Finding the pressure that gives Mn2NiAuSb2 (R3m) the wanted density

For Mn2NiAuSb2 (R3m), the density should come to 8.74 g/cm³, within 0.04 g/cm³, and the task is to find the pressure that does this. Calculations are made with PET-OMat-S in UPET. For reference, the settings that can be run are 0, 2, 4, 6 and 8 GPa. Values in between cannot be computed directly.

First run: at 8 GPa, the value is 9.25 g/cm³.

So far the result is too high. It is known that pressure raises the density. That points to 6 GPa as the next setting, and it gives 9.09 g/cm³.

From the last two runs, a linear estimate gives 1.6 GPa. The closest setting available is 2 GPa, and it gives 8.72 g/cm³.

That is close enough to the target of 8.74 g/cm³, and the search stops after three runs.